A target maximum zone-centre phonon frequency without LO shift among crystals of four elements

We look for a maximum zone-centre phonon frequency without LO shift of 631.5 cm⁻¹, within 30.0 cm⁻¹, among 12 crystals of four elements. The candidates are calculated one after the other with PET-OMAD-S, run in UPET 0.3.1.

Before we begin, it helps to see what is known. Earlier calculations give the following mean nearest-neighbour distances for the candidates.

| candidate | structure | mean nearest-neighbour distance (Å) |
|---|---|---|
| SrTiB4C4 | P4/m | 1.7360 |
| Ti2Nb3CN4 | Immm | 2.1435 |
| Mg2Cd4Te3Se3 | P3m1 | 2.6726 |
| SiGeSn4P8 | Pm | 2.3860 |
| YGa3In2N6 | P3m1 | 2.0065 |
| YScGaN3 | Imm2 | 2.1895 |
| Sc3Ga3WO12 | R3 | 1.9287 |
| Sc8AlBN10 | R-3m | 2.1599 |
| In2B3As4N | R3m | 2.1389 |
| HfInIrRu | F-43m | 2.7704 |
| Al3Ga3AsN5 | Cm | 1.9476 |
| Mg3ZnGe2O8 | R-3m | 1.8702 |

Among crystals of four elements, a larger mean nearest-neighbour distance has mostly gone with a lower maximum zone-centre phonon frequency without LO shift in earlier results. This helps us decide which candidate to try. The first candidate is YScGaN3, which gives 579.5 cm⁻¹. That is too low, so next we pick a crystal with a smaller mean nearest-neighbour distance: In2B3As4N, at 2.1389 Å. It gives 947.1 cm⁻¹. That is too high, so next we pick a crystal with a larger mean nearest-neighbour distance: Sc8AlBN10, at 2.1599 Å. It gives 687.5 cm⁻¹. In all, three runs were made, and none produced the crystal we were after. The rule that steered the search, read together with these results, places the wanted mean nearest-neighbour distance between 2.1599 Å and 2.1895 Å. No untried candidate has a value there. The closest was YScGaN3, at 579.5 cm⁻¹.